Which of 12 crystals of space group P4mm reaches a density of 6.145 g/cm³, within 0.200 g/cm³? To answer this, I computed the density of one candidate at a time with rev-vdW-DF2 in Quantum ESPRESSO.

I list below the mean atomic mass of each candidate, which is known in advance.

```
candidate  mean atomic mass (u)
ZnCuO2                    40.23
MgGeO2                    32.23
RuBiO3                    71.61
Zn2CdPbO4                 64.30
SnPbO2                    89.48
MgSnSe2                   75.24
MgSnO2                    43.75
MgPbO2                    65.88
W4PBr                    141.04
GeSnSe2                   87.32
GeSnI2O2                  79.52
ZnPbS2                    84.17
```

Among crystals of space group P4mm, a higher mean atomic mass has in earlier calculations mostly gone together with a higher density, and I relied on this to choose the next candidate.

The first candidate was RuBiO3, for which I obtained a density of 9.248 g/cm³. That is too high. Moving to a lower mean atomic mass, I calculated ZnCuO2, whose mean atomic mass is 40.23 u, and found 5.524 g/cm³. A linear estimate from the last two results places the target near a mean atomic mass of 45.46 u. The nearest remaining candidate is MgSnO2, with 43.75 u, which gave 4.026 g/cm³. The result for MgSnO2 moved away from the target, contrary to the rule of thumb, so the mean atomic mass is evidently not all that matters. I continued the search nonetheless. Since the result is below the target, the next candidate was MgPbO2, with a higher mean atomic mass of 65.88 u. This gave 6.155 g/cm³. With this result inside the tolerance, I identified this crystal as the one sought.